Search among 13 crystals that contain palladium for one with a maximum atomic spin moment of 1.83 μB, with a tolerance of 0.20 μB. The maximum atomic spin moment of each candidate is calculated in turn, with PBE+U in VASP 6.6.1. The table below collects the volume per atom of each candidate, known from previous calculations.

```
candidate            volume per atom (Å³)
CsNiPdF5 (Imma)                     16.87
GdCoPd12 (Fm-3c)                    17.07
EuZn2In2Pd (Cmcm)                   22.35
K2CrPd3O6 (R-3m)                    16.71
Rb3FePdO4 (Cmcm)                    20.39
Eu3BePd8 (P6_3/mmc)                 19.12
LiVPd2O4 (P4/nmm)                   12.46
Eu2Pd2Ge (Fdd2)                     23.77
V3Pd2O9 (Cc)                        13.48
GdLu4In4Pd2 (Pbam)                  23.76
GdPdSi3 (P2/m)                      18.27
EuMg2Pd9 (R-3m)                     18.03
GdPd6As4 (P-6m2)                    17.37
```

Among crystals that contain palladium, a larger volume per atom has mostly gone with a larger maximum atomic spin moment in earlier results, so the choice is made with that in mind.

The search starts with EuMg2Pd9, whose maximum atomic spin moment comes out at 6.70 μB. The result lies above the target, so the search moves to a smaller volume per atom. LiVPd2O4, at 12.46 Å³, gives 1.92 μB. Found it. This crystal meets the tolerance after two runs.